### A target minimum direct gap among crystals that contain beryllium

The question is which of 13 crystals that contain beryllium reaches a minimum direct gap of 5.238 eV, with a tolerance of 0.200 eV. PBEsol+D3 calculations in GPAW test one candidate at a time. The calculations start from structures already relaxed with r2SCAN.

Known for all candidates is the mean atomic mass, listed here:

\begin{tabular}{lr}
\hline
candidate & mean atomic mass (u) \\
\hline
BeCd4Te3Se2 (Cm) & 99.94 \\
Be2InCuS4 (I-42m) & 40.58 \\
BeO (P4\_2/mnm) & 12.51 \\
ZnBeSn2As4 (I-4) & 76.44 \\
Be2GaCuS4 (I-42m) & 34.94 \\
ZnBeS2 (R3m) & 34.63 \\
LiBeSb (P6\_3mc) & 45.90 \\
Be2AlCuS4 (I-42m) & 29.60 \\
BeCd5Te4Se2 (P3m1) & 103.28 \\
MgBeHgS3 (P3m1) & 55.01 \\
Zn3BeS4 (P3m1) & 41.67 \\
BeS (wurtzite) & 20.54 \\
Be3Cd3SeS5 (P3m1) & 50.29 \\
\hline
\end{tabular}

For crystals that contain beryllium, earlier results show that the minimum direct gap is mostly smaller when the mean atomic mass is higher, so the next candidate is chosen with that in mind. The first candidate is Be2AlCuS4, and its minimum direct gap comes out as 2.473 eV. That lies below the target. Choosing a lower mean atomic mass leads to BeO, at 12.51 u, which gives 7.159 eV. A linear estimate puts the target near a mean atomic mass of 19.52 u, so BeS, the nearest remaining at 20.54 u, comes next. The result is 5.302 eV. It is therefore the crystal that was sought, and no further candidates need checking.